Out of 8 films with (11-20) faces, I want one whose electron affinity comes to 4.50 eV within 0.06 eV. The calculations use rSCAN in GPAW, and I do them for one candidate at a time. Structural relaxation was done separately, with r2SCAN, before the calculations reported here.

Earlier calculations give the band gap for each candidate, as follows.

| candidate | crystal structure | film | band gap (eV) |
|---|---|---|---|
| Al2PN(11-20) | P3m1 | 8.6 Å | 1.5 |
| AlAs(11-20) | wurtzite | 6.0 Å | 1.4 |
| In2AsP(11-20) | R3m | 6.3 Å | 0.8 |
| ZnHgTeSe(11-20) | R3m | 6.5 Å | 1.3 |
| NaBiF4(11-20) | R-3m | 8.0 Å | 4.8 |
| SrGaSiH(11-20) | P3m1 | 4.2 Å | 0.8 |
| GaAlP2(11-20) | P3m1 | 9.6 Å | 2.0 |
| Si2GeSn(11-20) | P3m1 | 4.1 Å, H-capped | 2.8 |

Earlier results for films with (11-20) faces show that those with a larger band gap mostly have a smaller electron affinity. This relation guides the choice among the candidates.

First run: NaBiF4(11-20), giving 1.91 eV. The value lies below the target, which points to a smaller band gap. The next candidate is In2AsP(11-20), with 0.8 eV, and it yields 4.53 eV. That matches the target of 4.50 eV, and the search ends after two runs.